**Search among crystals that contain lead for a set band gap**

Using VASP with PBE, candidates among 12 crystals that contain lead are calculated one by one until one has a band gap of 0.94 eV, within 0.10 eV. Listed here: formation energy for every candidate, taken from earlier calculations.

```
candidate             formation energy (eV/atom)
Ba2Sn3PbO9 (P4/mmm)                        −1.91
Zn3Hg2PbSe6 (Cm)                           −0.45
Li2InPb (I4/mmm)                           −0.27
WMoPb4O10 (Cm)                             −1.73
PbC3 (P-4m2)                                1.60
GaPb6Bi (R-3m)                              0.07
PbZrO3 (R3m)                               −2.51
Ba4Zr5PbO15 (P4/mmm)                       −3.15
Si6PbC7 (I-4m2)                             0.06
CaZrAg2Pb2 (P-62m)                         −0.19
Ni3Pb2S2 (R-3m)                            −0.33
ZrAl2PbO6 (I-42m)                          −2.56
```

Choice of candidate uses a trend from earlier results: among crystals that contain lead, those with a higher formation energy mostly have a smaller band gap. For Ba4Zr5PbO15, taken first, the band gap is 3.21 eV. Since the value is too high, a crystal with a higher formation energy is chosen next. This is Zn3Hg2PbSe6, with −0.45 eV/atom, and it gives 1.00 eV. This crystal fits the target, and the search ends after two runs.